### A target formation energy among crystals that contain titanium

One candidate at a time, PBEsol runs in Quantum ESPRESSO look for a crystal among 11 crystals that contain titanium with a formation energy of -2.49 eV/atom, within 0.08 eV/atom.

The mean nearest-neighbour distance of every candidate is known from earlier calculations and listed below.

```
candidate	mean nearest-neighbour distance (Å)
Zr2HfTiS6O2 (C2)	2.1996
ScTiAl2O6 (R3)	1.9077
ZrTi4N5 (Immm)	2.1086
Zr6HfTiN8 (P2/m)	2.2349
TiCo2IrSi4 (Pm)	2.3939
TiSiO4 (Pmmm)	1.8354
Ti2N2O (Cc)	1.8769
TiWO4 (Pnc2)	1.9432
HfTi7N4 (Imm2)	2.0587
TiC (rock salt)	2.1467
TiWN2 (P3m1)	1.9331
```

Earlier results for crystals that contain titanium show that a larger mean nearest-neighbour distance mostly goes with a higher formation energy, which guides the choice. The search starts with Zr2HfTiS6O2, which gives -1.71 eV/atom. The result is too high. Next comes HfTi7N4, whose mean nearest-neighbour distance is smaller (2.0587 Å). It gives -1.46 eV/atom. Moving away from the target, HfTi7N4 shows that mean nearest-neighbour distance is not the only factor. The search goes on. To come down, the next choice is TiSiO4, whose mean nearest-neighbour distance of 1.8354 Å is smaller. It gives -2.88 eV/atom. A straight line through the two latest results reaches the target at a mean nearest-neighbour distance of about 1.8967 Å. Next is ScTiAl2O6, the closest left at 1.9077 Å, giving -3.11 eV/atom. ScTiAl2O6 breaks the rule of thumb and moves away from the target. Since mean nearest-neighbour distance is not all that counts, the search goes on. Since the result falls short of the target, the next candidate is chosen with a larger mean nearest-neighbour distance. This is TiWO4, with a mean nearest-neighbour distance of 1.9432 Å, and its calculation yields -2.46 eV/atom. That matches the target of -2.49 eV/atom, so this is the crystal sought, found after five runs.